The aim was to identify, among 11 films that contain molybdenum, a crystal whose surface energy equals 3.83 J/m² to within 0.07 J/m². Calculations at the LDA level were run with VASP 6.6.1 for one candidate at a time. Values of mean nearest-neighbour distance from earlier calculations are collected below for all candidates.

```
candidate         crystal structure    film  mean nearest-neighbour distance (Å)
WMoN2(100)                     Pnnm   4.9 Å                                2.067
MoO2(001)                  P4_2/mnm   6.7 Å                                1.907
W2MoSi5Ge(010)                 Fmm2   6.8 Å                                2.521
W3Mo2(100)                     C2/m  19.2 Å                                2.642
TaMo4(010)                     Fmmm   4.5 Å                                2.540
ZrMoCN(11-20)                  P3m1   6.0 Å                                2.063
MoSi2(0001)                  P6_222  13.1 Å                                2.489
RbFeMo2O8(10-10)              P-3m1  14.6 Å                                1.822
W2Mo(110)                      Cmme   3.8 Å                                2.449
MoSnO4(100)                    Cmmm  13.2 Å                                1.988
MoSiGe(110)                    I4mm  11.4 Å                                2.554
```

In earlier results for films that contain molybdenum, candidates with a larger mean nearest-neighbour distance mostly showed a higher surface energy as well. The search is directed accordingly.

1. The first candidate was MoSnO4(100), for which a surface energy of 0.82 J/m² was obtained.
2. A result below the target was obtained, so W3Mo2(100) was selected, having a larger mean nearest-neighbour distance of 2.642 Å. The calculation gave 3.82 J/m².

This crystal meets the tolerance and is recorded as the result of the search, which required two runs.